### Screening crystals of space group R3m for a crystal with a given minimum direct gap

The question here is which of 11 crystals of space group R3m has a minimum direct gap of 1.27 eV, within 0.10 eV. The minimum direct gap is calculated with WC in GPAW, one candidate at a time. The geometries used here come from an earlier relaxation with PBE.

The following table gives the known mean atomic mass for every candidate.

```
candidate  mean atomic mass (u)
BaTiO3                    46.64
AlInP2                    50.94
Cd2SeS                    83.96
NaLaTeSe                  92.12
SrTiO3                    36.70
AlInAs2                   72.91
LiYNCl                    36.33
ZnCdTe2                  108.25
CaTiO3                    27.19
Zn2SeS                    60.45
Ga2AsP                    61.34
```

Earlier results help here. Among crystals of space group R3m, those whose mean atomic mass is higher mostly have a minimum direct gap that is smaller, and this guides the choice.

For CaTiO3, the first candidate, the result is 3.08 eV. The value lies above the target, so the next candidate should have a higher mean atomic mass. We choose Ga2AsP (61.34 u) and obtain 0.67 eV. From a linear estimate based on the last two candidates, a mean atomic mass of about 52.84 u should meet the target. The nearest remaining crystal is AlInP2, with 50.94 u, and its result is 1.32 eV. That settles the search: this crystal is the one that was looked for.